Here we search for the share of Se replaced by S that gives GeSe (single layer) a lattice parameter a of 3.912 Å, to within 0.009 Å. The calculations are done with LDA, using GPAW 26.7.0. It helps to know from the start that runs are possible only at 0, 25, 50, 75 and 100 % and at no setting in between.

Our first calculation is at 100 %, and the result is 3.725 Å. A value that is too low at an extreme setting narrows the search a good deal: only the settings on one side are left. Following this, we move on to 50 %. The calculation gives 3.828 Å.

The last two runs define a straight line, and that line reaches the target near 9 %. The closest setting on offer is 0 %. It gives 3.910 Å. This is close enough to the target of 3.912 Å, so the search ends after three runs.